A crystal with a minimum direct gap of 2.272 eV (tolerance 0.100 eV) is sought among 13 crystals of space group R-3m. Each candidate is calculated in turn, using LAK in VASP. Geometries: relaxed earlier with PBEsol. For every candidate the mean atomic mass is known beforehand. It is given below.

| candidate | mean atomic mass (u) |
|---|---|
| RbScO2 | 40.61 |
| GaP | 50.35 |
| InAlN2 | 42.45 |
| Sc3InN4 | 38.21 |
| ZrTiO4 | 33.85 |
| GaN | 41.87 |
| GaSb | 95.74 |
| NaInO2 | 42.45 |
| Cd2SeS | 83.96 |
| ScTlSe2 | 101.82 |
| LiAgF2 | 38.20 |
| GaAs | 72.32 |
| CdPb3Se4 | 131.24 |

For crystals of space group R-3m, a higher mean atomic mass has mostly been found together with a smaller minimum direct gap in earlier results. The next candidate was selected on this basis.

1. CdPb3Se4 is calculated first: 1.103 eV.
2. To raise the value, ScTlSe2 is calculated (mean atomic mass 101.82 u, lower): 1.497 eV.
3. Too low. Next is Cd2SeS, whose mean atomic mass is lower (83.96 u). Result: 0.732 eV.
4. Cd2SeS does not follow the rule of thumb: its result moved away from the target. Factors besides the mean atomic mass matter. Search continued. Since the result is too low, Sc3InN4 follows, its mean atomic mass being lower at 38.21 u. It gives 2.273 eV.

The crystal sought is therefore this one. No further candidates were examined.